The 8 candidates are crystals of space group C222, and the aim is a lattice parameter c of 5.61 Å within 0.05 Å. Calculations use rev-vdW-DF2 in CP2K 2026.2, one candidate per run.

The candidates, with their known mean atomic mass:

```json
[
  {"candidate": "Hf2TaSi2Ge4", "mean atomic mass (u)": 98.29},
  {"candidate": "TiSi2O6", "mean atomic mass (u)": 22.23},
  {"candidate": "In3As2P", "mean atomic mass (u)": 87.55},
  {"candidate": "Hf3Si2Ge4", "mean atomic mass (u)": 98.02},
  {"candidate": "Zr2HfTiO8", "mean atomic mass (u)": 44.73},
  {"candidate": "AlGaIn4Bi4P2", "mean atomic mass (u)": 121.15},
  {"candidate": "Ta3Si2Ge4", "mean atomic mass (u)": 98.84},
  {"candidate": "Al4GaInAs6", "mean atomic mass (u)": 61.83}
]
```

The choice was guided by earlier results for crystals of space group C222: where the mean atomic mass is higher, the lattice parameter c is mostly larger as well. A first calculation, for In3As2P, gives 6.12 Å. The result is too high, so a crystal with a lower mean atomic mass is taken next: Al4GaInAs6, with 61.83 u. It gives 5.81 Å. Linear estimate: a mean atomic mass of about 45.24 u. Nearest remaining candidate: Zr2HfTiO8, at 44.73 u. Result: 5.60 Å. This crystal matches the target, so the search is stopped. Total: three runs.